Among 14 crystals that contain gallium, the search looks for an effective electron mass of 0.24 mₑ, allowing 0.02 mₑ. Each candidate is calculated separately with LDA in SIESTA.

Previous calculations provide the following band gap for the candidates.

| candidate | structure | band gap (eV) |
|---|---|---|
| AlGaIn3P5 | R3m | 0.82 |
| Ga2InAs2P | Imm2 | 0.30 |
| ZnGaInSe4 | I-4 | 1.08 |
| ZnGa4CdO8 | F-43m | 2.18 |
| Sc3GaO6 | R3 | 4.30 |
| Al2Ga2InSb5 | Cm | 0.49 |
| Mg2Zn4GaIn3O12 | Pm | 0.91 |
| Ga4TeSe2S | R3m | 0.51 |
| AlGa6InAs8 | Pm | 0.39 |
| Sc2AlGaInN5 | Imm2 | 1.36 |
| AlGaSbAs | I2_12_12_1 | 0.74 |
| AlGa4Sb2P3 | Cm | 0.53 |
| Li2GaBiO4 | P-3m1 | 0.95 |
| Ga4InAsP4 | R3m | 0.85 |

The search is guided by earlier results for crystals that contain gallium, in which a larger band gap mostly came with a larger effective electron mass.

First, ZnGaInSe4 is calculated. Result: 0.10 mₑ. The value is too low. The candidate ZnGa4CdO8 has a larger band gap, 2.18 eV, and its result is 0.23 mₑ. This matches 0.24 mₑ within the tolerance. The search ends here.